For BN (wurtzite), the uniaxial strain along z was sought at which the shortest interatomic distance equals 1.537 Å, within 0.001 Å. The answer was obtained from LDA calculations in the unnamed code. No runs can be made at settings other than -3, -2.4, -1.8, -1.2, -0.6 and 0 %.

At 0 %, the first run gave 1.548 Å. The run so far gave a value that is too high, and stretching a crystal usually moves its atoms apart. This points towards -1.8 %, which was run next and gave 1.537 Å. This agrees with the target of 1.537 Å within the tolerance. In total, two runs were made.